Among 10 crystals of space group Pmn2_1 that contain oxygen, one with a refractive index of 1.813 to within 0.020 is sought. Each candidate in turn is calculated with PBEsol in the unnamed code. The table below lists the minimum direct gap of each candidate, taken from calculations made earlier.

| candidate | minimum direct gap (eV) |
|---|---|
| GaHO2 | 3.4 |
| InHO2 | 2.0 |
| Li3TaO4 | 5.5 |
| Li3VO4 | 4.1 |
| LuHO2 | 4.4 |
| Li3PO4 | 6.1 |
| HfGeO4 | 2.1 |
| AlHO2 | 6.0 |
| ZrGeO4 | 2.0 |
| YHO2 | 5.0 |

Among crystals of space group Pmn2_1 that contain oxygen, a larger minimum direct gap has mostly gone together with a lower refractive index in earlier results, and the choice of candidates follows this trend.

The calculation for the first candidate, InHO2, yields 2.079. This is too high, so a crystal with a larger minimum direct gap comes next: Li3VO4, with a minimum direct gap of 4.1 eV. It gives 1.798. The value matches 1.813 within the tolerance, so this is the crystal sought.